The lattice parameter a of LuVO4 (I4_1/amd) depends on the pressure. We look for the setting that gives 7.01 Å, within 0.01 Å. Each run uses PET-OMAD-S in UPET 0.3.1. We restrict the search to the settings we can compute, which are 0, 3, 6 and 9 GPa.

The search starts at 0 GPa, with a result of 7.11 Å. Here pressure usually shortens the lattice parameters. Our result is too high, so 6 GPa is the sensible next step. It yields 6.95 Å. The last two runs give a linear estimate of about 3.8 GPa. We choose 3 GPa, the closest setting, and find 7.01 Å. That is close enough to 7.01 Å, and we stop here after three runs.